### Finding a suitable net spin moment per atom among crystals that contain tin

The question addressed here is which of 9 crystals that contain tin reaches a net spin moment per atom of 0.32 μB, allowing a deviation of 0.05 μB. Candidates were calculated singly with PBE+U in VASP. The volume per atom of each candidate is known from earlier calculations and is listed in the table below.

| candidate | volume per atom (Å³) |
|---|---|
| EuAl2GeSn (Pnma) | 25.4 |
| Ca3Gd4Pt4Sn13 (P4/m) | 25.6 |
| EuPt2Sn3 (Cmcm) | 22.9 |
| CsMnSn3O8 (Pc) | 14.3 |
| V3Ag2SnO8 (Cc) | 12.4 |
| MgCo3Sn4O12 (Im-3) | 11.8 |
| SrCo3Sn4O12 (Im-3) | 12.1 |
| Ni3Cu2SnO8 (P6_3mc) | 10.9 |
| Li2Mn3SnO8 (Cc) | 10.8 |

For crystals that contain tin, earlier results indicate that the net spin moment per atom is mostly larger where the volume per atom is larger. The choice of candidates follows this tendency. Starting with EuPt2Sn3, the result is 1.18 μB. The next candidate is V3Ag2SnO8, selected for its smaller volume per atom of 12.4 Å³, since the previous value was too high. Its result is 0.00 μB. Linear estimate from the last two results: a volume per atom of about 15.2 Å³. The closest remaining candidate is CsMnSn3O8, at 14.3 Å³. It gives 0.31 μB. The result falls within the tolerance, so this crystal is the one that was looked for, and the search ends after three runs.